**Finding a target volume per atom among crystals that contain selenium**

Which of 10 crystals that contain selenium has a volume per atom of 25.64 Å³, within 0.30 Å³? I calculated the volume per atom with rev-vdW-DF2 in CP2K 2026.2, one candidate at a time.

The known mean atomic mass of the candidates is as follows.

| candidate | structure | mean atomic mass (u) |
|---|---|---|
| MoSe2 | R3m | 84.63 |
| YSe | rock salt | 83.94 |
| GePbSe2 | R3m | 109.44 |
| ZrHfSe4 | P2/c | 97.60 |
| TiSeS | P-3m1 | 52.97 |
| ScSb3Te3Se3 | R3m | 102.99 |
| Pt4TeSe4S3 | Pm | 110.00 |
| Ga3AuAs2Se2 | P-4m2 | 89.24 |
| Ge8Se7S | Pm | 72.87 |
| Ge2Sb2Se5 | Cm | 87.07 |

Among crystals that contain selenium, earlier results show that those with a higher mean atomic mass mostly have a larger volume per atom. I used this to guide the choice.

The first candidate is Ga3AuAs2Se2, and its volume per atom comes out as 24.66 Å³. The result lies below the target, so the next candidate was ZrHfSe4, with a higher mean atomic mass of 97.60 u. Its result is 25.46 Å³. I therefore take this crystal as the answer to the search, after two runs in total.